### Candidate search for a given band gap among crystals that contain magnesium

The question is which of 16 crystals that contain magnesium reaches a band gap of 3.0 eV within 0.2 eV. Calculations with r2SCAN in GPAW 26.7.0 address one candidate at a time.

For each candidate the mean atomic mass is known in advance:

| candidate | mean atomic mass (u) |
|---|---|
| MgCdHg2Se4 (Pmm2) | 106.72 |
| Mg2ZrSnO6 (I4/m) | 35.45 |
| MgSiSb2 (P3m1) | 73.98 |
| YMgScOs (F-43m) | 87.10 |
| MgHfO3 (R3c) | 50.16 |
| MgGeSb2 (R-3m) | 85.11 |
| Mg2Zn2CdO5 (Imm2) | 37.18 |
| LiMgPdSn (P-42m) | 64.09 |
| MgZn3Cd4O8 (P1) | 49.88 |
| MgSnAs2 (I-42d) | 73.21 |
| CaMgC2O6 (R-3) | 18.44 |
| MgZnO2 (Imma) | 30.42 |
| CaMgTe4 (P2_1/c) | 95.80 |
| MgVF5 (C2/c) | 24.32 |
| Sr2MgSn2O7 (P-42_1m) | 45.75 |
| MgZn2SnO4 (C2/m) | 42.22 |

The choice relies on earlier results for crystals that contain magnesium: where the mean atomic mass is higher, the band gap is mostly smaller.

1. Starting with MgZn3Cd4O8, the calculation gives 0.6 eV.
2. The value is too low. CaMgC2O6, with a lower mean atomic mass of 18.44 u, comes next and gives 5.8 eV.
3. By a linear estimate from the last two results, the target lies at about 35.37 u in mean atomic mass. Next is Mg2ZrSnO6 (35.45 u): 3.0 eV.

This is the crystal that was sought. The search ends.